Aim of these runs: find the pressure at which the density of BaZrO3 (cubic perovskite) comes to 6.30 g/cm³ within 0.02 g/cm³. Method: PBE, program: Quantum ESPRESSO. I can only run the calculations at 0, 3, 6 and 12 GPa.

I start at 0 GPa, which gives 6.06 g/cm³. Pressure raises the density. With the current value too low, that points me to 3 GPa, and the run there gives 6.18 g/cm³.

From a straight line through the last two runs the target should lie at about 6.0 GPa. At 6 GPa, the closest I can use, I get 6.29 g/cm³. This is close enough to 6.30 g/cm³, and the search ends.